Among 12 crystals of space group P-43m that contain nitrogen, a crystal is sought whose Debye temperature lies within 30 K of 459 K. The Debye temperature is obtained candidate by candidate from PET-OMat-S calculations in UPET 0.3.1. Earlier calculations give the following values of the volume per atom for the candidates.

```
candidate,volume per atom (Å³)
Sc3GaN4,13.93
Mg4OsN4,12.73
ScAl3N4,11.62
Al4PN3,12.85
B4P3N,10.25
GaAl3N4,10.92
B4PN3,7.38
Y3GaN4,16.62
Ga3AlN4,11.47
GaIn3N4,14.91
Mg4MoN4,12.84
Mg4VN4,12.42
```

Earlier results for crystals of space group P-43m that contain nitrogen show that those with a larger volume per atom mostly have a lower Debye temperature, and this guides the choice of candidates.

The search started from Mg4VN4, for which the calculated Debye temperature is 713 K.

The last result is too high, so a crystal with a larger volume per atom was taken next: Sc3GaN4, with a volume per atom of 13.93 Å³. It gave 502 K.

Joining the last two results by a straight line gives a volume per atom of about 14.24 Å³ for the target. Among those left, GaIn3N4 (14.91 Å³) is nearest, and its result was 427 K.

The search now ends without a result. According to the results so far and the rule that directed the search, a volume per atom between 13.93 Å³ and 14.91 Å³ would be needed. None of the candidates not yet tried has a value in that range. The closest result belongs to GaIn3N4, with 427 K.